Which of 13 films that contain arsenic has an electron affinity of 4.645 eV, within 0.040 eV? The electron affinity is calculated with LDA in CP2K 2026.2, one candidate at a time. Before these calculations, all structures had been relaxed with r2SCAN. Earlier calculations provide the band gap of all candidates. They are listed here.

```json
[
  {"candidate": "Al3Ga2As5(11-20)", "crystal structure": "R3m", "film": "8.0 Å", "band gap (eV)": 1.1},
  {"candidate": "AlInAs2(100)", "crystal structure": "Pmn2_1", "film": "8.3 Å", "band gap (eV)": 1.3},
  {"candidate": "Al5SbAs3P(010)", "crystal structure": "Cm", "film": "4.1 Å", "band gap (eV)": 2.0},
  {"candidate": "In3SbAsP(010)", "crystal structure": "Cm", "film": "6.5 Å", "band gap (eV)": 0.4},
  {"candidate": "In3As2P(100)", "crystal structure": "Imm2", "film": "8.5 Å", "band gap (eV)": 0.9},
  {"candidate": "AlGaAsP(11-20)", "crystal structure": "P3m1", "film": "3.9 Å", "band gap (eV)": 1.9},
  {"candidate": "Al2In3As5(11-20)", "crystal structure": "R3m", "film": "4.2 Å", "band gap (eV)": 1.7},
  {"candidate": "Ga4CdAs4S(11-20)", "crystal structure": "R3m", "film": "4.0 Å", "band gap (eV)": 1.7},
  {"candidate": "ZnAsS(010)", "crystal structure": "Pnma", "film": "3.7 Å", "band gap (eV)": 0.9},
  {"candidate": "In5AsP3N(010)", "crystal structure": "Imm2", "film": "8.2 Å", "band gap (eV)": 0.3},
  {"candidate": "MgSnAs2(110)", "crystal structure": "I-42d", "film": "10.8 Å", "band gap (eV)": 0.8},
  {"candidate": "AlGa2As3(11-20)", "crystal structure": "P3m1", "film": "8.0 Å", "band gap (eV)": 1.1},
  {"candidate": "AlGaInAs3(10-10)", "crystal structure": "P6_3mc", "film": "10.6 Å", "band gap (eV)": 0.8}
]
```

The choice among films that contain arsenic is guided by earlier results. Within films that contain arsenic, a larger band gap mostly comes with a smaller electron affinity.

1. A first calculation for AlGa2As3(11-20) yields 4.104 eV.
2. This is too low, so a crystal with a smaller band gap is next: In5AsP3N(010), at 0.3 eV. It gives 4.821 eV.
3. By a straight line through the two latest results, the target lies near a band gap of 0.5 eV. The nearest remaining candidate is In3SbAsP(010), with 0.4 eV, which gives 4.641 eV.

This is the crystal that was looked for, and the search ends.